The search covers 11 crystals that contain gallium, with the goal of a band gap of 2.814 eV within 0.100 eV. One candidate at a time is calculated with HSE06, run in the unnamed code. The crystal structures used here had been relaxed beforehand with PBE.

The mean atomic mass of each candidate is known beforehand and appears in the table below.

```json
[
  {"candidate": "GaIn2Sb2As (P3m1)", "mean atomic mass (u)": 103.0},
  {"candidate": "GaInAsN (R3m)", "mean atomic mass (u)": 68.4},
  {"candidate": "Al3Ga2BN6 (P3m1)", "mean atomic mass (u)": 26.3},
  {"candidate": "GaIn4Bi3As2 (I-4m2)", "mean atomic mass (u)": 130.6},
  {"candidate": "AlGaInAs3 (P3m1)", "mean atomic mass (u)": 72.7},
  {"candidate": "GaInO3 (Cm)", "mean atomic mass (u)": 46.5},
  {"candidate": "Ba2TaGaO6 (P4/mmm)", "mean atomic mass (u)": 62.1},
  {"candidate": "Sc3Ga2N5 (I4/mmm)", "mean atomic mass (u)": 34.4},
  {"candidate": "AlGaIn2O6 (P-6m2)", "mean atomic mass (u)": 42.2},
  {"candidate": "Sr2GaSbO6 (P4/mmm)", "mean atomic mass (u)": 46.3},
  {"candidate": "AlGa4Sb3AsP (Cm)", "mean atomic mass (u)": 77.7}
]
```

Earlier results for crystals that contain gallium show that those with a higher mean atomic mass mostly have a smaller band gap. This trend guides the choice of the next candidate. For GaInAsN, the first candidate, the result is 0.000 eV. As the result falls short of the target, we turn to a crystal with a lower mean atomic mass, namely Al3Ga2BN6 (26.3 u), which yields 4.022 eV. A straight line through the last two results puts the target at a mean atomic mass of about 38.9 u. Of the crystals left, AlGaIn2O6 comes nearest (42.2 u), and it gives 3.223 eV. Joining the last two results with a straight line points to a mean atomic mass of about 50.3 u. Among those still untried, GaInO3 (46.5 u) is nearest, and its result is 2.753 eV. GaInO3 meets the target of 2.814 eV with 2.753 eV, after four runs.